### Dependence of the in-plane stress of LaYAl2O6 (R32) on biaxial strain in the (0001) plane

Target: an in-plane stress of 4.909 GPa for LaYAl2O6 (R32), to within 1.000 GPa. Variable: biaxial strain in the (0001) plane. Calculations: PBE, Quantum ESPRESSO. Calculations are available only at -2.4, -1.2, +1.2 and +2.4 %.

Starting at +2.4 %, the value obtained is 9.707 GPa. It is known that more stretching needs more tensile stress. As the value so far is too high, the search continued with -1.2 %. The result was -5.540 GPa. A straight line through the last two results puts the target near +1.3 %. At +1.2 %, the nearest setting available, the value is 5.053 GPa. This meets the target within the tolerance. No further runs were made.